A search over pressure for a target lattice parameter a of ZrSiO4 (Cmmm)

At which pressure does ZrSiO4 (Cmmm) have a lattice parameter a of 6.36 Å, within 0.01 Å? We answer this question with PBE calculations in VASP 6.6.1. For this question, the available settings are 0, 3, 6 and 12 GPa, and we cannot compute any values in between.

The search starts at 0 GPa, where the result is 6.41 Å. The current value is too high, and pressure usually shortens the lattice parameters. The next setting is therefore 3 GPa. It returns 6.39 Å. A straight line through the last two runs reaches the target at about 7.5 GPa. The nearest available setting is 6 GPa, which gives 6.36 Å. Since the value is within the tolerance, the search ends.